### Adjusting the biaxial strain in the (0001) plane to reach a required mean nearest-neighbour distance of Ge (P6_3/mmc)

At which biaxial strain in the (0001) plane does the mean nearest-neighbour distance of Ge (P6_3/mmc) come to 2.464 Å, within 0.001 Å? This was determined from PBEsol calculations in VASP. Apart from 0, +1.5, +3 and +4.5 %, no settings are accessible to the runs.

At +3 %, a value of 2.470 Å is obtained. The value so far is too high. Since stretching a crystal usually moves its atoms apart, the next run uses +1.5 %, which gives 2.465 Å. The result is close enough to the target of 2.464 Å, and two runs were needed in total.